Screening of crystals that contain arsenic by band gap

Candidates: 15 crystals that contain arsenic. Wanted: a band gap of 7.04 eV, tolerance 0.20 eV. The band gap is computed candidate by candidate with PBE0@PBE in GPAW. The input structures had been relaxed with PBEsol first.

The table lists the mean atomic mass of all candidates, known beforehand.

```
candidate   structure  mean atomic mass (u)
AlInAs2         P-4m2                    73
Ca3AsPO8          R3m                    27
Al2InAs3        I-4m2                    66
AlGa3As2P2       Cmm2                    56
Ga3SbAs2         Imm2                    80
NaAsF6            R-3                    26
Ca3AsN           Pnma                    42
KLaAsCl           R3m                    72
NaAsCO            R3m                    31
CsCdAs3O6          R3                    51
MgAs2O6      P4_2/mnm                    30
Ca6AsPN2       P4/mmm                    37
Al6As5P            Cm                    47
Al4BSb3As2         Cm                    63
Al3Ga3AsP5         Cm                    43
```

The search relies on earlier results for crystals that contain arsenic. In these, the band gap is mostly smaller where the mean atomic mass is higher. Starting candidate: Al6As5P, with 2.73 eV. That is too low. Next comes a crystal with a lower mean atomic mass: NaAsF6, at 26 u. It gives 8.63 eV. Linear estimate from the last two results: mean atomic mass of about 32 u. Nearest remaining candidate: NaAsCO, 31 u. Result: 4.30 eV. Drawing a straight line through the last two results gives a mean atomic mass of about 28 u. Ca3AsPO8, at 27 u, is the nearest candidate left. Its result is 7.10 eV. The target was 7.04 eV. This crystal meets it. No further candidates are needed.